Candidates: 9 films that contain tellurium. Target electron affinity: 4.12 eV, within 0.05 eV. Method: PBEsol in GPAW, one candidate at a time. The geometries are LDA-relaxed.

Each candidate has a band gap from earlier calculations. These are listed below.

```
candidate        crystal structure                     film  band gap (eV)
CdTe(110)              zinc blende                    4.5 Å           2.00
Sb4Te3S3(010)                 C2/m                    4.1 Å           1.29
ZnCd2Te2Se(010)               Imm2                   10.9 Å           1.12
Cs2TeCl6(111)                Fm-3m                   17.4 Å           2.38
ZnHg2Te3(010)                    –  13 Å, Te at the surface           0.72
InCuTe2(110)                 I-42d                    6.5 Å           0.26
CdPbTeSe(11-20)                R3m                    6.4 Å           1.63
MnCdTe2(11-20)               P-3m1                    4.1 Å           0.46
ZnHg2Te2S(010)                   –   13 Å, S at the surface           0.31
```

The choice is guided by earlier results for films that contain tellurium. There, a larger band gap usually means a smaller electron affinity.

The search starts with MnCdTe2(11-20). The result is 4.51 eV. The result exceeds the target. So the search moves to a larger band gap, picking ZnCd2Te2Se(010) (1.12 eV). The result is 4.01 eV. Linear estimate for the band gap: about 0.97 eV. Nearest remaining candidate: ZnHg2Te3(010), at 0.72 eV. Result: 4.11 eV. This is the crystal sought. The search ends.